# Which share of Ni replaced by Pd brings YAlNi (P-62m) to the wanted volume per atom

The question was at which share of Ni replaced by Pd the volume per atom of YAlNi (P-62m) reaches 18.68 Å³, within 0.09 Å³. I answered it with r2SCAN calculations in VASP. Only 0, 33.3, 66.7 and 100 % are available as settings for these runs.

The first run, at 66.7 %, gave 19.31 Å³. Too high, but with only one run I couldn't tell which way to move. A second run at 100 % gave 19.90 Å³. From a linear estimate through the last two runs, the target should be at about 31 %. At 33.3 %, the nearest available setting, the result was 18.64 Å³. With that, the target of 18.68 Å³ is met within the tolerance, and the search is done.